**Which of the crystals of space group P3m1 has the wanted basal-plane Drude plasma energy**

Among 10 crystals of space group P3m1, I looked for one with a basal-plane Drude plasma energy of 3.29 eV, within 0.10 eV. I calculated the basal-plane Drude plasma energy with PBEsol in VASP, one candidate at a time.

From earlier calculations I already have the Fermi velocity of every candidate. They are listed here:

| candidate | mean Fermi velocity (×10⁵ m/s) |
|---|---|
| Co2RhRu | 3.6 |
| CoNi2Cu | 2.6 |
| NbAlN2 | 3.1 |
| TaAlN2 | 3.2 |
| NbCrSi | 3.2 |
| NbAlCN | 2.3 |
| CoNiPt | 3.3 |
| HfMoC | 2.2 |
| AgPt2Ru | 3.2 |
| CuAgIrRu | 4.7 |

Earlier results show that, among crystals of space group P3m1, a higher Fermi velocity mostly goes with a higher basal-plane Drude plasma energy. This guided which candidate I tried next.

First I calculated CoNiPt and got 7.18 eV.

That is too high, so I moved to a crystal with a lower Fermi velocity: HfMoC, at 2.2 ×10⁵ m/s. It gave 2.55 eV.

The last two results place the target at a Fermi velocity of about 2.4 ×10⁵ m/s on a straight line. Nearest among the remaining crystals is NbAlCN (2.3 ×10⁵ m/s), which gave 3.35 eV.

That is the crystal I was looking for: NbAlCN, with 3.35 eV, found in three runs.